## The biaxial strain in the (001) plane at which LaIrSi3 (I4mm) reaches a target density

Runs with PBEsol in the unnamed plane-wave code are used to determine the biaxial strain in the (001) plane at which LaIrSi3 (I4mm) has a density of 7.57 g/cm³, within 0.02 g/cm³. Results can only be obtained for -2, -1, 0, +1 and +2 %.

Starting at 0 %, the result is 7.76 g/cm³. At this stage the result is too high. It is known that stretching a crystal usually lowers its density, so the search moved to +1 %, which gave 7.67 g/cm³. A linear estimate from the last two runs puts the target at roughly +2.1 %. The closest setting available is +2 %, and it gives 7.58 g/cm³. That is close enough to the target of 7.57 g/cm³, and the search stops after three runs.